Which of these 14 crystals of the NiAs type has a bulk modulus of 119.9 GPa, give or take 6.0 GPa? We work through them one by one with PET-OMAD-S runs in UPET 0.3.1.

The table below gives the mean nearest-neighbour distance of each candidate, taken from earlier calculations.

| candidate | mean nearest-neighbour distance (Å) |
|---|---|
| NiS | 2.34 |
| VN | 2.05 |
| PdSi | 2.49 |
| PtPb | 2.79 |
| PtSn | 2.73 |
| PtBi | 2.81 |
| GaN | 2.13 |
| NbAs | 2.61 |
| AlP | 2.51 |
| BaO | 2.72 |
| SnTe | 3.16 |
| VP | 2.37 |
| TiAs | 2.58 |
| InAs | 2.85 |

Among crystals of the NiAs type, a larger mean nearest-neighbour distance mostly goes with a lower bulk modulus in earlier results. We use that to guide the choice.

1. Run 1 is NiS, and the bulk modulus comes out as 145.2 GPa.
2. Since the value exceeds the target, the next candidate is PdSi, whose mean nearest-neighbour distance is larger at 2.49 Å. Its result is 158.1 GPa.
3. Not what the rule of thumb predicted: PdSi is further off. Mean nearest-neighbour distance isn't everything here. On to the next. Since the value exceeds the target, the next candidate is BaO, whose mean nearest-neighbour distance is larger at 2.72 Å. Its result is 71.2 GPa.
4. A straight line through the last two results puts the target at a mean nearest-neighbour distance of about 2.59 Å. Of those left, TiAs (2.58 Å) is closest, and it gives 117.1 GPa.

This is the crystal we were looking for, found after four runs.